Among 11 films with (100) faces, which one reaches an ionisation energy of 4.711 eV, to within 0.100 eV? Candidates are calculated one by one with PBE+D3 in CP2K 2026.2. The structures used here come from earlier relaxations with PBE. The band gap of each candidate is known from earlier calculations and is listed below.

| candidate | crystal structure | film | band gap (eV) |
|---|---|---|---|
| MgSnO2(100) | P4/nmm | 9.3 Å | 1.1 |
| Mg3Zn2O5(100) | C2/m | 8.7 Å | 0.0 |
| CuBiSeO(100) | P4/nmm | 4.0 Å | 0.4 |
| GaIn4As3P2(100) | Imm2 | 8.5 Å | 0.9 |
| Ga2In3P5(100) | I-4m2 | 4.1 Å | 1.4 |
| CuAgAs2S2(100) | Pmn2_1 | 5.8 Å | 1.1 |
| Na2BiSbO4(100) | C2 | 8.8 Å | 1.8 |
| GaIn2Sb3(100) | I-4m2 | 4.6 Å | 0.8 |
| InHO2(100) | Pmn2_1 | 6.7 Å | 1.6 |
| GeO2(100) | Pbcn | 8.8 Å | 1.6 |
| CsLiBr2(100) | P4/nmm | 10.5 Å | 4.2 |

The choice is guided by earlier results for films with (100) faces. In these, crystals with a larger band gap mostly also have a higher ionisation energy.

1. First candidate: Ga2In3P5(100), with an ionisation energy of 5.477 eV.
2. Too high, so I pick GaIn2Sb3(100), whose band gap is smaller at 0.8 eV. Its result is 4.715 eV.

The search is complete after two runs, since this crystal is the one that was looked for.